**Setting the density of MgH2O2 (P-3m1) by means of the biaxial strain in the (0001) plane**

Calculations with GPAW at the PBE+D3(BJ) level were used to find the biaxial strain in the (0001) plane for which the density of MgH2O2 (P-3m1) lies within 0.006 g/cm³ of 2.399 g/cm³. Only a fixed set of settings could be run, namely 0, +1, +2 and +3 %.

The starting point was 0 %, where the value came out as 2.436 g/cm³. It is known that stretching a crystal usually lowers its density. Because the current value was too high, this pointed to +2 % as the next setting, and the run there gave 2.359 g/cm³. A straight line through the last two runs reaches the target at about +1.0 %. The nearest available setting is +1 %, and it gave 2.397 g/cm³. The result meets the target of 2.399 g/cm³ within the tolerance, which ended the search after three runs.